CoNi2RuSi8 (R3m): reaching a target lattice parameter c by varying the pressure

We vary the pressure for CoNi2RuSi8 (R3m). The goal is a lattice parameter c of 37.965 Å, within 0.020 Å. The calculations use PBEsol in VASP. The calculations can be done only at 0, 2, 4, 6 and 8 GPa.

At 0 GPa, the first run gives 38.084 Å. So far the result is too high. Since pressure usually shortens the lattice parameters, we move to 2 GPa. The result is 37.956 Å. The value lies within the tolerance. We stop after two runs.